## Finding the share of Ge replaced by Si that gives ZrCo6Ge6 (P6/mmm) a chosen formation energy

Which share of Ge replaced by Si yields a formation energy of −0.6516 eV/atom (within 0.0100 eV/atom) for ZrCo6Ge6 (P6/mmm)? We answer with WC calculations in GPAW. The set of possible settings consists of 0, 33.3, 66.7, 83.3 and 100 % and nothing in between.

The first run, at 83.3 %, gives −0.6243 eV/atom. The value is too high. A single run cannot show the direction, so a second run at 100 % follows and gives −0.6577 eV/atom. This matches the target −0.6516 eV/atom within the tolerance, so no further run is needed. The search uses two runs.